SrZrO3 (cubic perovskite): vary pressure until the density is 5.366 g/cm³ (tolerance 0.010 g/cm³). Calculated with PET-MAD-S 1.6 using UPET. Runs are available only at 0, 1.5, 3 and 6 GPa.

Initial setting 3 GPa, result 5.393 g/cm³. Value so far is too high. Since pressure raises the density, the next setting is 0 GPa, which gives 5.295 g/cm³. Estimate by straight line: 2.2 GPa. Next run at 1.5 GPa: 5.345 g/cm³. Search ends without a match. The target, 5.366 g/cm³, falls between the results for the adjacent settings 1.5 GPa and 3 GPa, and both miss the tolerance. 1.5 GPa comes closest with 5.345 g/cm³. A straight line between them crosses the target near 2.2 GPa.